**Candidate search for a specified elastic constant C44 among crystals of space group P-6m2 that contain tin**

Calculations with MACE-MPA-0 in MACE were run on one candidate at a time to find which of 16 crystals of space group P-6m2 that contain tin had an elastic constant C44 of 13.24 GPa, within 2.00 GPa. The following values of mean nearest-neighbour distance, one per candidate, came from earlier calculations.

| candidate | mean nearest-neighbour distance (Å) |
|---|---|
| Ag3Au3Sn2 | 2.9854 |
| AgSn3 | 3.1139 |
| Na2GeSnO4 | 2.1423 |
| Ta3Mn3Sn2 | 2.8108 |
| Sc2PdSnO6 | 2.0569 |
| Ag3Pd3Sn2 | 2.8938 |
| Ge3Sn | 2.5109 |
| Ni3Cu3Sn2 | 2.6021 |
| Ti12In2SiSn | 2.8382 |
| Mn3Al3IrSn | 2.6180 |
| InAgSn2 | 2.9374 |
| Ti12TlSnPb2 | 2.9106 |
| Fe3Ni3Sn2 | 2.5383 |
| Ti12TlCd2Sn | 2.9032 |
| Fe3Mo3Sn2 | 2.5603 |
| CuAu2Sn3 | 2.7497 |

For crystals of space group P-6m2 that contain tin, earlier results indicated that elastic constant C44 mostly fell as mean nearest-neighbour distance rose, with a larger mean nearest-neighbour distance giving a lower elastic constant C44. Candidates were chosen accordingly.

The first candidate was Mn3Al3IrSn, with an elastic constant C44 of 32.36 GPa.

The result was above the target, so the next candidate had a larger mean nearest-neighbour distance. This was Ag3Au3Sn2 (2.9854 Å), which gave 14.68 GPa.

With a result within the tolerance around the target of 13.24 GPa, this crystal was taken as the match after two runs.